The task is to find the strain along [100] under uniaxial stress that brings the maximum atomic spin moment of TiNbV2O8 (Pmmm) to 1.290 μB within 0.006 μB. To this end, calculations were performed with PBE in VASP. Calculations can be carried out only at the following settings: -1.6, -0.8, 0, +0.8 and +1.6 %.

The initial run was made at 0 % and produced 1.304 μB.

To determine the direction of change, given that the value is too high, a second run was made at -1.6 %. It produced 1.241 μB.

The target lies between the results at -1.6 % and 0 %, so the next run was made at -0.8 %, which lies between them. It gave 1.275 μB.

No setting was found. The settings -0.8 % and 0 % are neighbours, and their results enclose the target of 1.290 μB, but each lies outside the tolerance. The result of 0 %, 1.304 μB, is the closer one. By linear interpolation, the target corresponds to approximately -0.39 %.